**Finding the strain along [001] under uniaxial stress that gives RuGe (C2/m) a chosen uniaxial stress**

Runs in UPET 0.3.1 with PET-OMAD-S are used to find the strain along [001] under uniaxial stress at which the uniaxial stress of RuGe (C2/m) comes to 1.7 GPa, to within 0.2 GPa. The available settings are -2, -1, +1 and +2 %, and no others.

A first run is made at -1 %. It gives -0.8 GPa. +2 % is tried next because the value so far is too low and more stretching needs more tensile stress. The result is 1.6 GPa. That is within the tolerance, so the search ends here.